Tuning CoNi3Cu8 (Pm-3m) to a wanted volume per atom by varying the biaxial strain in the (110) plane

To find the biaxial strain in the (110) plane that brings the volume per atom of CoNi3Cu8 (Pm-3m) to 13.824 Å³ (within 0.020 Å³), I ran a series of PBE calculations with VASP 6.6.1. You can't pick an arbitrary value here. Runs are possible only at -3.6, -2.4, -1.2 and 0 %.

A first calculation at 0 % comes out at 13.898 Å³. At this point the result is too high. The physics helps here: stretching a crystal usually gives it more volume. So -1.2 % is the sensible next step, and it returns 13.820 Å³.

That is within the tolerance, so the search stops here. Between the runs, 13.824 Å³ itself would be hit at around -1.14 %.